# Searching crystals that contain aluminium for a target maximum zone-centre phonon frequency without LO shift

The maximum zone-centre phonon frequency without LO shift should be 691 cm⁻¹, within 20 cm⁻¹. Candidates: 13 crystals that contain aluminium, calculated in turn with PBEsol in Quantum ESPRESSO 7.5.

From earlier calculations, the volume per atom of each candidate is known:

```
candidate	structure	volume per atom (Å³)
AlInAsP	P3m1	24.07
Al2GaInO6	P-3m1	10.24
BaZrAl2O6	P4/mmm	10.45
AlBSbP	P3m1	19.26
Al4AsN3	P-43m	13.02
MgZrAl2O6	P4/mmm	9.53
AlMo3	Pm-3n	14.86
AlGaO3	R3c	9.07
ZnAl2Se4	I-4	23.52
AlInSbP	P-4m2	26.91
ScAl2GaN4	P-42m	11.60
Al2CO	P-6m2	10.51
Al2TeC	P-4m2	18.62
```

The choice of candidates follows a trend seen earlier for crystals that contain aluminium. Those with a larger volume per atom mostly have a lower maximum zone-centre phonon frequency without LO shift.

BaZrAl2O6 is calculated first and gives 860 cm⁻¹. The result is too high. Moving to a larger volume per atom, Al2TeC at 18.62 Å³ gives 653 cm⁻¹. Too low, so a crystal with a smaller volume per atom is next: AlMo3 (volume per atom 14.86 Å³). It gives 355 cm⁻¹. The rule of thumb fails for AlMo3: its result moved away from the target. So volume per atom is not the only factor. The search goes on. To bring the value up, Al2CO is chosen for its smaller volume per atom (10.51 Å³). Result: 750 cm⁻¹. Drawing a straight line through the last two results gives about 11.16 Å³ for the volume per atom. Of those left, ScAl2GaN4 (11.60 Å³) is nearest: 699 cm⁻¹. The result is close enough to 691 cm⁻¹, and the search ends with this crystal.